Setting the biaxial strain in the (001) plane for a given density of NaTaO3 (cubic perovskite)

This page records a search for the biaxial strain in the (001) plane that gives NaTaO3 (cubic perovskite) a density of 6.744 g/cm³, within 0.020 g/cm³. All runs were made with LDA in SIESTA. Runs may be carried out at 0, +1, +2 and +3 %, and at no other settings.

A first run at +3 % gives 6.635 g/cm³. It is known that stretching a crystal usually lowers its density. With the current value too low, the search was therefore moved to +1 %, which gave 6.862 g/cm³. From a straight line through the last two results, the target is expected near +2.0 %. The run is made at +2 % and gives 6.748 g/cm³. The target of 6.744 g/cm³ is reached within the tolerance. No further settings were tried.